We seek a crystal with an ionisation energy of 6.0 eV, within 0.2 eV, among 12 films with (110) faces. Each candidate is calculated in turn with r2SCAN, using GPAW 26.7.0. Previous calculations have determined the band gap of all candidates. The table gives these results.

| candidate | crystal structure | film | band gap (eV) |
|---|---|---|---|
| BN(110) | zinc blende | 6.4 Å | 2.8 |
| ZnTe(110) | zinc blende | 17.5 Å | 2.1 |
| K2SiF6(110) | Fm-3m | 5.7 Å | 7.9 |
| InAs(110) | zinc blende | 12.9 Å | 0.9 |
| SnC(110) | zinc blende | 9.0 Å, H-capped | 2.1 |
| SiGe(110) | zinc blende | 15.7 Å, H-capped | 1.1 |
| RbKIBr(110) | P4/mmm | 10.4 Å | 4.8 |
| InCuTe2(110) | I-42d | 6.7 Å | 0.6 |
| GeO2(110) | I-42d | 5.4 Å | 3.0 |
| ZnSe(110) | zinc blende | 8.0 Å | 2.4 |
| BeSiAs2(110) | I-42d | 11.3 Å | 0.7 |
| TlCuSe2(110) | I-42d | 4.1 Å | 0.4 |

For films with (110) faces, those with a larger band gap have mostly shown a higher ionisation energy in earlier results. The choice of the next candidate follows this pattern.

For the first candidate, InAs(110), the ionisation energy is 5.1 eV.

The target lies above this value. The next crystal should have a larger band gap, and ZnSe(110), at 2.4 eV, is chosen. Its result is 6.0 eV.

This is the crystal that was looked for. No further candidate needs to be examined.